We look among 13 crystals that contain copper for one with a density of 3.72 g/cm³, to within 0.30 g/cm³. Each candidate is calculated separately with SCAN in GPAW 26.7.0. We already have the mean atomic mass for all candidates, as listed here.

| candidate | mean atomic mass (u) |
|---|---|
| Al2CuPt (P3m1) | 78.15 |
| ZnCu2GeSe4 (I-42m) | 72.62 |
| NaTiCuN2 (P-4m2) | 32.48 |
| RbTiCuN2 (P-4m2) | 44.98 |
| ZrCdCu2 (Heusler) | 82.68 |
| Al2CuAuSe4 (I-4) | 78.80 |
| Al4CuMo (I4/mmm) | 44.57 |
| Al4CuW (I4/mmm) | 59.22 |
| Al2NiCu (P3m1) | 44.05 |
| CuBSe2 (I-42d) | 58.07 |
| CuIr (WC type) | 127.88 |
| ZrCu2Ag (Heusler) | 81.55 |
| InCu2Au (F-43m) | 109.72 |

Earlier results for crystals that contain copper show that those with a higher mean atomic mass mostly have a higher density. We use this to guide the choice of the next candidate.

We start with RbTiCuN2. It gives 4.50 g/cm³. Too high. We move to a crystal with a lower mean atomic mass, namely Al2NiCu (44.05 u), which gives 5.60 g/cm³. The result for Al2NiCu moved away from the target, against the rule of thumb, so mean atomic mass is not all that counts. The search continues. Since the value is too high, the next choice is NaTiCuN2, whose mean atomic mass of 32.48 u is lower. It yields 3.92 g/cm³. This crystal meets the target of 3.72 g/cm³ within the tolerance, so it is the one we were looking for, found after three runs.